Target: volume per atom of La2TiPbO6 (R-3) equal to 15.58 Å³ ± 0.03 Å³, varying the biaxial strain in the (0001) plane. Method: MACE-MPA-0+D3(BJ), run in MACE. Calculations are available only at the following settings: 0, +1.2, +2.4 and +3.6 %.

The first run, at 0 %, gives 14.91 Å³. The current result is too low, and stretching a crystal usually gives it more volume. The search therefore moves to +2.4 %. Result: 15.34 Å³. A straight line through the two most recent runs puts the target at roughly +3.7 %. The next run uses +3.6 %, the closest possible setting, and yields 15.57 Å³. The deviation from 15.58 Å³ is within the tolerance. The search is complete after three runs.